Which share of Sb replaced by As gives Li3Sb (P6_3/mmc) the wanted lattice parameter a

I looked for the share of Sb replaced by As that gives Li3Sb (P6_3/mmc) a lattice parameter a of 4.5171 Å, allowing 0.0100 Å either way. The calculations use PBEsol in VASP. The available runs cover 0, 33.3, 50, 83.3 and 100 % and nothing in between.

I start at 50 % and get 4.4924 Å. The value is too low. With a single run I cannot tell the direction, so I make a second run at 83.3 %, which gives 4.3849 Å. That moved away from the target. I switch to 0 %, on the other side, and get 4.6426 Å. A straight line through the last two runs reaches the target at about 41 %. The nearest setting available is 33.3 %, which gives 4.5411 Å. Neither 33.3 % nor 50 % gives a result within the tolerance, although these neighbouring settings bracket the target of 4.5171 Å. 33.3 % is the closer of the two, with 4.5411 Å. If the value changes linearly between them, the target lies at about 42 %.

For reference, here are all the runs from this entry, in the order they were made.

```
share replaced (%),a (Å)
50,4.4924
83.3,4.3849
0,4.6426
33.3,4.5411
```